Which of the crystals of two elements has the wanted volume per atom

We search 11 crystals of two elements for one with a volume per atom of 14.25 Å³, within 2.00 Å³. Each candidate is calculated separately with PBE in VASP 6.6.1. For all candidates, the mean atomic mass is known in advance:

```
candidate,mean atomic mass (u)
Ga3H (Fm-3m),52.54
RuSn3 (R-3m),114.30
CsI (CsCl type),129.91
VBe (rock salt),29.98
MnO2 (R-3m),28.98
SrTi (P4/mmm),67.74
Al4Co (P4/nmm),33.37
ScAl3 (Amm2),31.48
CdCl (P4/mmm),73.93
NaIr2 (I4/mmm),135.81
CsNi (P6_3/mmc),95.80
```

We use a trend from earlier results for crystals of two elements: where the mean atomic mass is higher, the volume per atom is mostly larger.

1. The search begins with NaIr2. The result is 21.76 Å³.
2. The value is above the target. We move to a lower mean atomic mass and try RuSn3 (114.30 u), which gives 22.48 Å³.
3. This breaks the rule of thumb: RuSn3 lands further from the target. The mean atomic mass is only a rough guide. The search goes on. Since the result is too high, the next candidate has a lower mean atomic mass: CsNi, at 95.80 u, giving 64.26 Å³.
4. CsNi does not follow the rule of thumb and lands further off. The mean atomic mass is not the whole story. We go on. Since the result is too high, the next candidate has a lower mean atomic mass: VBe, at 29.98 u, giving 11.66 Å³.
5. The linear estimate is a mean atomic mass of about 33.22 u. The closest remaining candidate is Al4Co, at 33.37 u, which gives 15.60 Å³.

This is the crystal we wanted. We stop here.